Calculations with PBE, run in VASP 6.6.1, were used to find the biaxial strain in the (0001) plane that brings the mean nearest-neighbour distance of HfPbO3 (R3m) to 2.1221 Å, allowing a deviation of 0.0008 Å. Calculations for this entry are available only at -1, 0, +1 and +2 %.

The search begins at 0 %, where the result is 2.1275 Å.

Given that stretching a crystal usually moves its atoms apart, a result that is too high calls for a move toward -1 %. The run there gives 2.1224 Å.

The result lies within the allowed deviation from the target, so the search ends after two runs.